This section looks for the share of Ag replaced by Hg at which the lattice parameter c of GaAgO2 (R-3m) comes to 18.671 Å (to within 0.020 Å). The calculations use HSE06 in the unnamed plane-wave code. Calculations can be run only at the following settings: 0, 7.69, 14.29 and 25 %.

The first run, at 0 %, gives 18.559 Å.

With the first run already at an end of the range and its value too low, there was just one direction left to go. Moving that way to 14.29 % gave 18.778 Å.

The last two points, joined by a straight line, reach the target at about 7.3 %. The closest available setting, 7.69 %, gives 18.676 Å.

Since this is close enough to 18.671 Å, the search ends at this point.

The table below lists every run described above, in the order in which it was carried out.

| share replaced (%) | c (Å) |
|---|---|
| 0 | 18.559 |
| 14.29 | 18.778 |
| 7.69 | 18.676 |